**Tuning the volume per atom of Hg2SnSe4 (I-4) by biaxial strain in the (001) plane**

At which biaxial strain in the (001) plane does the volume per atom of Hg2SnSe4 (I-4) reach 27.58 Å³, within 0.03 Å³? MACE-MPA-0+D3(BJ) calculations in MACE are used to find out. No settings other than -3, -2, -1 and 0 % can be run.

We start at 0 % and obtain 28.21 Å³.

Because stretching a crystal usually gives it more volume, a value that is too high points to -1 % as the next setting. That run gives 28.01 Å³.

A straight line through the last two results puts the target near -3.2 %. We run the nearest available setting, -3 %, and get 27.58 Å³.

That matches the target of 27.58 Å³ within the tolerance, and the search stops here.